Problem: at which pressure does the elastic constant C11 of Na2O (antifluorite) reach 130.3 GPa, to within 2.0 GPa? We answer this with PBEsol calculations in Quantum ESPRESSO 7.5. Keep in mind that calculations are available only at 0, 2.5, 5 and 7.5 GPa, so the answer has to be one of these settings.

A first run at 0 GPa gives 107.4 GPa.

A value that is too low at an extreme setting leaves only one direction open. Accordingly, 2.5 GPa was examined next, and it gave 119.7 GPa.

Fitting a straight line to the last two results suggests 4.7 GPa. Rounding to the nearest available setting, we run 5 GPa and get 131.1 GPa.

This is within the tolerance, so the search stops here.